The question is at which biaxial strain in the (110) plane the volume per atom of La3In4Ge (I4/mcm) reaches 27.24 Å³, within 0.02 Å³. Calculations with PBEsol in VASP answer it. The only settings that can be computed are -0.75, 0, +0.75 and +1.5 %.

The search starts at 0 %. The result is 27.34 Å³.
The last value was too high. It is known that stretching a crystal usually gives it more volume. We therefore try −0.75 %. With this setting the result is 27.23 Å³.
The result lies within the tolerance. The search took two runs in total.
If we interpolate between the runs, exactly 27.24 Å³ corresponds to about −0.682 %.